# Which biaxial strain in the (001) plane gives the wanted volume per atom for NiAgPt2Si4 (Pm)

The task is to find the biaxial strain in the (001) plane at which the volume per atom of NiAgPt2Si4 (Pm) reaches 14.57 Å³, within 0.03 Å³. Calculations with r2SCAN in VASP answer it. The search is limited to -1.5, 0, +1.5 and +3 %. Runs cannot be made at any other setting.

First run: at +3 %, the value is 15.19 Å³. So far the result is too high. Since stretching a crystal usually gives it more volume, the search moves to 0 %. That run gives 14.75 Å³.

The last two runs suggest, on a straight line, a setting of about −1.2 %. The nearest available one is −1.5 %. At −1.5 %, the value is 14.56 Å³. This lies within the tolerance. The search took three runs.